**Search over biaxial strain in the (001) plane for a chosen Fermi velocity of RbTl2Bi (Heusler)**

I search for the biaxial strain in the (001) plane that gives RbTl2Bi (Heusler) a Fermi velocity of 5.658 ×10⁵ m/s (tolerance 0.009 ×10⁵ m/s), calculating with PW91 in VASP 6.6.1. Before these calculations I had relaxed all crystal structures with PBE. The settings available to me are -0.8, 0, +0.8 and +1.6 %, and no others.

Run 1, at -0.8 %, gives 5.710 ×10⁵ m/s. My first run was at one end of the range of settings, and its value came out too high. That leaves only settings on one side, so I ran +0.8 % next. It gives 5.607 ×10⁵ m/s. Taking the last two points as a straight line puts the target at roughly +0.01 %, so I go to 0 %, the nearest setting. It gives 5.660 ×10⁵ m/s. Close enough to 5.658 ×10⁵ m/s. I stop the search after three runs.

I list the runs above again in the table, in the order in which they were made.

```
strain (%)	mean Fermi velocity (×10⁵ m/s)
-0.8	5.710
0.8	5.607
0	5.660
```